This section locates, by PET-OMat-S calculations in UPET, the biaxial strain in the (001) plane for which the mean nearest-neighbour distance of Al2InAs2N (I-4m2) equals 2.270 Å within 0.001 Å. Calculations are available only at -1, 0, +1 and +2 %.

At 0 %, the first calculation yields 2.276 Å.

It is known that stretching a crystal usually moves its atoms apart. As the result was too high, the search moved to -1 % and obtained 2.270 Å. This value falls within the tolerance, and no further runs are needed.